## The maximum zone-centre vibration frequency of InBi (P4/nmm) as a function of share of Bi replaced by Sb, and where it meets the target

At what share of Bi replaced by Sb does the maximum zone-centre vibration frequency of InBi (P4/nmm) come to 129 cm⁻¹, within 1 cm⁻¹? Calculations with PBEsol in the unnamed plane-wave code will settle this. The calculations are limited to a fixed set of settings, namely 0, 25, 50, 75 and 100 %, and no values in between are available.

The first run, at 100 %, gives 145 cm⁻¹. With the first run at one end of the range and its value too high, there is only one direction left to search. 50 % comes next and yields 135 cm⁻¹. From a linear estimate based on the last two runs, the target should lie near 20 %. The run at 25 %, as close as the settings allow, gives 130 cm⁻¹. This is within the tolerance, and the search is complete after three runs.